The question here is at which biaxial strain in the (001) plane the density of MnZnO2 (Pmc2_1) reaches 4.905 g/cm³, to within 0.007 g/cm³. We answer it with PET-OMat-S calculations in UPET 0.3.1. Any answer must be taken from the settings that can actually be run, which are -3, -2, -1 and 0 %.

The search begins with a run at 0 %, giving 4.763 g/cm³.

So far the result is too low, and we know that stretching a crystal usually lowers its density. That points to -2 % as the next setting. It gives 4.856 g/cm³.

The linear estimate based on the last two results is about -3.1 %, so the next run is at -3 %, the nearest available setting. It gives 4.908 g/cm³.

This meets the target of 4.905 g/cm³ within the tolerance, so no further runs are needed.